Search over share of As replaced by P for a target density of AlGaIn4As6 (Cm)

At which share of As replaced by P does the density of AlGaIn4As6 (Cm) reach 4.66 g/cm³, within 0.05 g/cm³? PET-OMAD-S calculations in UPET answer this. Calculations are available only at 0, 16.7, 66.7, 83.3 and 100 %.

The search begins at 16.7 % with a result of 5.14 g/cm³. Since the result exceeds the target and a single run cannot show the direction, 66.7 % is tried next. The result is 4.69 g/cm³. This is within the tolerance of the target, and the search ends after two runs.